**What share of O replaced by S brings the mean nearest-neighbour distance of Ge2SnO6 (C2) to a target value**

The question is at which share of O replaced by S the mean nearest-neighbour distance of Ge2SnO6 (C2) reaches 2.25 Å, within 0.02 Å. I answered it with calculations using r2SCAN in GPAW 26.7.0. Runs were only possible at 0, 33.3, 66.7, 83.3 and 100 %, so the answer is limited to those points.

First try: 83.3 %, which gives 2.10 Å. To see which way to go from a value that is too low, a second run at 33.3 % is needed. It gives 1.88 Å.

Wrong direction. Going to the other side, at 100 %, gives 2.25 Å. That is within tolerance of the target, so the search stops here.

Below is each run mentioned above, listed in the order it was made.

| share replaced (%) | mean nearest-neighbour distance (Å) |
|---|---|
| 83.3 | 2.10 |
| 33.3 | 1.88 |
| 100 | 2.25 |